### A target electron affinity among films with (110) faces

The task was to identify, among 10 films with (110) faces, a crystal with an electron affinity of 2.0 eV ± 0.1 eV. I calculated candidates one by one using PBE in GPAW.

The table below gives the mean nearest-neighbour distance of each candidate, taken from earlier calculations.

```
candidate           crystal structure                    film  mean nearest-neighbour distance (Å)
HfGeTe4(110)                   Cmc2_1                  11.5 Å                               2.7419
CdHgS2(110)                    Pmn2_1                  14.6 Å                               2.5217
KI(110)                     CsCl type                   6.1 Å                               3.6376
Sr3Ca6BiSb2P3(110)                  –  9 Å, Sb at the surface                               2.9197
AlP(110)                  zinc blende                   5.8 Å                               2.3562
SiS2(110)                       I-42d                   8.0 Å                               2.0835
NaCl(110)                   rock salt                  12.1 Å                               2.7649
Lu3Zn2AuSn3(110)                    –  7 Å, Zn at the surface                               2.8390
HfSiO4(110)                     F-43m                  11.7 Å                               1.6876
LiGaTe2(110)                    I-42d                   9.1 Å                               2.6329
```

I guide the choice by a trend seen in earlier results for films with (110) faces: those with a larger mean nearest-neighbour distance mostly have a smaller electron affinity. I began with SiS2(110), whose electron affinity I calculated as 4.4 eV. Since the value exceeds the target, I took Sr3Ca6BiSb2P3(110), whose mean nearest-neighbour distance is larger at 2.9197 Å. The result was 3.2 eV. To bring the value down, I picked KI(110), with a larger mean nearest-neighbour distance (3.6376 Å), and got 2.0 eV. This crystal is the one I was looking for.